### Strain along [0001] under uniaxial stress needed for a given density in Al5GaN6 (P3m1)

This entry records a search for the strain along [0001] under uniaxial stress at which Al5GaN6 (P3m1) attains a density of 3.791 g/cm³ to within 0.004 g/cm³, using PBEsol in VASP. For this question the available runs cover -1.2, 0, +1.2 and +2.4 % only.

A first calculation at 0 % returns 3.764 g/cm³. So far the result is too low. It is known that stretching a crystal usually lowers its density, so -1.2 % is the natural next step, and it gives 3.790 g/cm³. This meets the target of 3.791 g/cm³ within the tolerance, and the search is complete.